### Search over pressure for a target lattice parameter a of SiH5CBrN2Cl2 (Pmm2)

The aim is to find the pressure at which SiH5CBrN2Cl2 (Pmm2) has a lattice parameter a of 5.380 Å to within 0.007 Å. Each run is a rev-vdW-DF2 calculation in VASP 6.6.1. Runs are restricted to 0, 0.5, 1, 1.5 and 2 GPa, with no intermediate settings possible.

At 0 GPa, the first calculation yields 5.459 Å. Because pressure usually shortens the lattice parameters, a value that is too high points to 0.5 GPa as the next setting. That run gives 5.418 Å. By a linear estimate, the target lies at about 0.96 GPa. The next run uses 1 GPa, the nearest available, and gives 5.380 Å. The tolerance is met, and the search concludes.

The table gives every run in the order of execution.

```
pressure (GPa),a (Å)
0,5.459
0.5,5.418
1,5.380
```